**Matching a required elastic constant C13 within crystals of three elements**

This entry searches 10 crystals of three elements for an elastic constant C13 of 47.0 GPa within 3.0 GPa, calculating one candidate at a time by PBEsol+D3 in SIESTA.

The mean nearest-neighbour distance of each candidate is known from earlier calculations and is listed below.

| candidate | structure | mean nearest-neighbour distance (Å) |
|---|---|---|
| CuSbN2 | I-42d | 2.0380 |
| Rb3BrCl2 | P-3m1 | 3.3099 |
| ZnSnSe2 | R3m | 2.5580 |
| GaIn3Te4 | P3m1 | 2.7393 |
| Mg2Zn3O5 | R3m | 1.9659 |
| AlTlSe2 | I4/mcm | 2.6188 |
| NaAgF2 | R-3m | 2.3241 |
| Al4Se3S | P3m1 | 2.4208 |
| Ga2TeSe | P-6m2 | 2.5026 |
| AlCuO2 | R-3m | 1.8672 |

In earlier results for crystals of three elements, crystals with a larger mean nearest-neighbour distance mostly had a lower elastic constant C13. I rely on this when picking the next candidate.

The first candidate is CuSbN2, and its elastic constant C13 comes out as 124.4 GPa. Too high. I therefore pick GaIn3Te4, whose mean nearest-neighbour distance is larger at 2.7393 Å, and obtain 11.8 GPa. A linear estimate from the last two results places the target near a mean nearest-neighbour distance of 2.5201 Å. The closest remaining candidate is Ga2TeSe (2.5026 Å). It gives 18.5 GPa. The result stays under the target, so the next candidate should have a smaller mean nearest-neighbour distance. For NaAgF2, with 2.3241 Å, I get 48.9 GPa. With this result the crystal matches the target, and I stop.